Which of these 11 crystals of space group R-3m reaches a net spin moment per atom of 0.99 μB (within 0.04 μB)? We check one candidate after another with r2SCAN+rVV10 calculations in VASP 6.6.1.

We start from the volume per atom of the candidates, which earlier calculations have already provided.

```
candidate  volume per atom (Å³)
CoCl2                     20.36
FeCl2                     20.57
TaVO4                      9.75
Lu2Al3Fe                  18.17
Li3VNi3O8                  8.99
TiTaO4                     9.92
FeNi3                     10.77
Ni3Pd                     11.76
NiBr2                     23.39
Y2Al3Fe                   19.25
NiCl2                     19.52
```

The choice is guided by a trend seen in earlier results for crystals of space group R-3m: the ones with a larger volume per atom mostly have a larger net spin moment per atom.

The first candidate, TiTaO4, gives 0.17 μB.

To bring the value up, we choose a crystal with a larger volume per atom, namely FeCl2 (20.57 Å³). The result is 1.33 μB.

Drawing a straight line through the last two points, the target should be near a volume per atom of 17.45 Å³. We take Lu2Al3Fe (18.17 Å³), the nearest one left, and get 0.42 μB.

From the last two results, a straight line suggests a volume per atom of about 19.67 Å³. Among the remaining crystals, NiCl2 with 19.52 Å³ is closest. It gives 0.67 μB.

A linear estimate based on the last two results lands at a volume per atom of about 21.25 Å³. The nearest remaining candidate, CoCl2 (20.36 Å³), gives 1.00 μB.

This is close enough to the target of 0.99 μB, so the search ends with this crystal after five runs.